Target mean nearest-neighbour distance for SiC (P6_3mc): search over pressure

At which pressure does the mean nearest-neighbour distance of SiC (P6_3mc) come to 1.8765 Å, within 0.0010 Å? Calculations with PBEsol in Quantum ESPRESSO are used to answer this. Runs can be performed at 0, 3, 6 and 9 GPa, and at no other setting.

Starting at 0 GPa, the calculation returns 1.8843 Å. It is known that pressure usually brings the atoms closer together. As the value was too high, the search moved to 6 GPa, and the result was 1.8683 Å. From a straight line through the two latest runs, the target lies at about 2.9 GPa. The nearest setting available is 3 GPa. It gives 1.8761 Å. This lies within the tolerance of the target value, and the search ends here.

The runs described above are given in the table below in chronological order.

| pressure (GPa) | mean nearest-neighbour distance (Å) |
|---|---|
| 0 | 1.8843 |
| 6 | 1.8683 |
| 3 | 1.8761 |